The question is at which pressure the Fermi velocity of Pt3Sn (Cu3Au type) reaches 3.170 ×10⁵ m/s, within 0.006 ×10⁵ m/s. I answered it with MS2 calculations in GPAW. The crystal structures had been relaxed with r2SCAN before these calculations. Runs are possible only at 0, 2.5, 5 and 7.5 GPa.

The first run, at 7.5 GPa, gives 3.292 ×10⁵ m/s.

With the first run at the limit of the range giving a value that was too high, every remaining setting lies on one side of it. Next in line was 5 GPa, which gave 3.252 ×10⁵ m/s.

A straight line through the last two runs reaches the target at about −0.1 GPa. The nearest available setting is 0 GPa, which gives 3.167 ×10⁵ m/s.

That is within the tolerance of the target, so the search ends here.